Which of 11 crystals of space group Cm has an effective electron mass of 0.05 mₑ, within 0.01 mₑ? To answer this, r2SCAN calculations in VASP 6.6.1 were run for one candidate at a time. Values of minimum direct gap for all candidates were available from earlier calculations and are tabulated below.

```json
[
  {"candidate": "AlGaInSb3", "minimum direct gap (eV)": 0.7},
  {"candidate": "Al2GaInO6", "minimum direct gap (eV)": 3.2},
  {"candidate": "Zn2BeHg3Te6", "minimum direct gap (eV)": 0.5},
  {"candidate": "Mg3Zn2Se2S3", "minimum direct gap (eV)": 3.0},
  {"candidate": "Al8AsP7", "minimum direct gap (eV)": 1.9},
  {"candidate": "In2Cd3SnO8", "minimum direct gap (eV)": 0.8},
  {"candidate": "ScAl2B5As8", "minimum direct gap (eV)": 0.4},
  {"candidate": "Zn2Cd3HgTe6", "minimum direct gap (eV)": 0.8},
  {"candidate": "HfAlGaMoO8", "minimum direct gap (eV)": 2.2},
  {"candidate": "Zn3Cd2Te3Se2", "minimum direct gap (eV)": 1.2},
  {"candidate": "Mg2SeS", "minimum direct gap (eV)": 3.6}
]
```

The search drew on earlier results for crystals of space group Cm, in which a larger minimum direct gap mostly coincided with a larger effective electron mass. Candidate 1, Zn2Cd3HgTe6, gave an effective electron mass of 0.08 mₑ. Too high. A smaller minimum direct gap was sought, and AlGaInSb3, at 0.7 eV, gave 0.05 mₑ. This crystal met the target, so the search stopped here.